**Share of Ti replaced by Ni as a handle on the volume per atom of Ti6Si2B (P-62m)**

So, for Ti6Si2B (P-62m), we're looking for the share of Ti replaced by Ni where the volume per atom comes out at 10.82 Å³, within 0.20 Å³. Each run is a MACE-MPA-0 calculation in MACE. The runs available to us cover 0, 16.7, 50, 83.3 and 100 %, and nothing in between.

At 16.7 %, the first calculation comes out at 13.85 Å³.

Higher than we want. A single run can't show the direction, so we take 83.3 % next and get 10.92 Å³. That is within the tolerance, so we stop.